We seek the biaxial strain in the (100) plane at which the mean nearest-neighbour distance of PbClF (P4/nmm) comes to 2.659 Å, within 0.002 Å. Each run is a calculation with LDA in CP2K. The settings open to calculation are -3, -2, -1 and 0 %.

We begin at -2 %. The result is 2.633 Å. At this stage the value is too low. Because stretching a crystal usually moves its atoms apart, the search moves to 0 %. The result is 2.659 Å. This lies within the tolerance. The search ends here.